We looked for the pressure that brings the mean nearest-neighbour distance of Lu2ScAlO6 (I4/m) to 1.93 Å (tolerance 0.01 Å), calculating with r2SCAN in VASP. The settings open to us are limited to 0, 4, 8 and 16 GPa.

We started at 0 GPa, which gives 1.97 Å. The current value is too high. As pressure usually brings the atoms closer together, 4 GPa is the sensible next step, and it gives 1.96 Å.

Linearly, the target should lie near 16.0 GPa. The closest setting available is 16 GPa, and it gives 1.93 Å. Close enough to 1.93 Å, so the search is complete.

The runs described above are listed below in the order in which they were carried out.

| pressure (GPa) | mean nearest-neighbour distance (Å) |
|---|---|
| 0 | 1.97 |
| 4 | 1.96 |
| 16 | 1.93 |